Here's a search through 11 crystals with the rock-salt structure for a shear modulus of 47.0 GPa (tolerance 3.0 GPa). Each shear modulus is a SevenNet-0 calculation in SevenNet, done one candidate at a time. Earlier calculations give the following mean nearest-neighbour distance for the candidates:

```json
[
  {"candidate": "ZrP", "mean nearest-neighbour distance (Å)": 2.651},
  {"candidate": "ScP", "mean nearest-neighbour distance (Å)": 2.661},
  {"candidate": "MgO", "mean nearest-neighbour distance (Å)": 2.127},
  {"candidate": "SmS", "mean nearest-neighbour distance (Å)": 2.834},
  {"candidate": "ScSb", "mean nearest-neighbour distance (Å)": 2.957},
  {"candidate": "NiS", "mean nearest-neighbour distance (Å)": 2.370},
  {"candidate": "CaSe", "mean nearest-neighbour distance (Å)": 2.982},
  {"candidate": "PbTe", "mean nearest-neighbour distance (Å)": 3.284},
  {"candidate": "SnTe", "mean nearest-neighbour distance (Å)": 3.205},
  {"candidate": "TiC", "mean nearest-neighbour distance (Å)": 2.168},
  {"candidate": "MoC", "mean nearest-neighbour distance (Å)": 2.189}
]
```

Earlier results for crystals with the rock-salt structure show that a larger mean nearest-neighbour distance mostly goes with a lower shear modulus, so that's a useful guide for picking the next candidate.

The first candidate is CaSe, and its shear modulus comes out at 24.4 GPa. Too low means going to a smaller mean nearest-neighbour distance. For SmS (mean nearest-neighbour distance 2.834 Å) the result is 25.9 GPa. Since the result is below the target, I picked a crystal with a smaller mean nearest-neighbour distance, ZrP with 2.651 Å, and got 58.5 GPa. A straight-line fit to the last two points suggests a mean nearest-neighbour distance of about 2.716 Å. That makes ScP (2.661 Å) the best remaining pick, and it comes out at 47.4 GPa. This crystal fits 47.0 GPa, which means the search is over after four runs.